At which strain along [100] under uniaxial stress does the band gap of AlGaIn2N4 (Cm) come to 1.51 eV, within 0.01 eV? This question is answered here with HSE06@PBE calculations in GPAW 26.7.0. The geometries were not relaxed as part of these calculations, but had been relaxed beforehand with PBEsol. Only the settings -0.75, 0, +0.75 and +1.5 % were available for the runs.

A first run was made at 0 % and gave 1.61 eV. The result is above the target, but with only one run it is not clear in which direction to change the setting, so I ran a second calculation at +1.5 %, giving 1.51 eV. This value is sufficiently close to the target, and so no further runs were needed.